A crystal with a set band gap among crystals that contain barium

Goal: among 15 crystals that contain barium, one with a band gap of 0.59 eV, within 0.10 eV. Candidates run one by one with r2SCAN in GPAW 26.7.0. Before these runs, each structure was relaxed with PBE.

Mean atomic mass, already known, for each candidate:

\begin{tabular}{lr}
\hline
candidate & mean atomic mass (u) \\
\hline
BaZnAsF (P4/nmm) & 74 \\
BaZrO3 (cubic perovskite) & 55 \\
Ba2ZrO4 (I4/mmm) & 61 \\
Ba2LaNbO6 (Fm-3m) & 60 \\
BaMo2As2 (I4/mmm) & 96 \\
Cs2BaHfS4 (P-3m1) & 89 \\
BaZnBiF (P4/nmm) & 108 \\
Ba2NaLiSb2 (P-62m) & 91 \\
BaTi2PbO6 (I4mm) & 54 \\
BaZrAl4Si2Ge2 (P2/m) & 54 \\
BaCu2As2 (I4/mmm) & 83 \\
Ba2LuNbO6 (Fm-3m) & 64 \\
BaSrTi2O6 (I4mm) & 42 \\
BaSrHfTiO6 (Cm) & 55 \\
Ba2ZrPbO6 (P4/mmm) & 67 \\
\hline
\end{tabular}

Among crystals that contain barium, a higher mean atomic mass has mostly gone with a smaller band gap in earlier results. The choice follows this.

Run 1 is BaMo2As2, with band gap at 0.00 eV.

The value lies below the target, and a candidate with a lower mean atomic mass is taken: Cs2BaHfS4 (89 u), which gives 0.00 eV.

The result is too low, so BaCu2As2 follows, its mean atomic mass lower at 83 u. Result 0.00 eV.

That is too low, so the next candidate has a lower mean atomic mass: Ba2ZrPbO6, with 67 u. It gives 0.67 eV.

This crystal meets the target of 0.59 eV within tolerance. Search ends.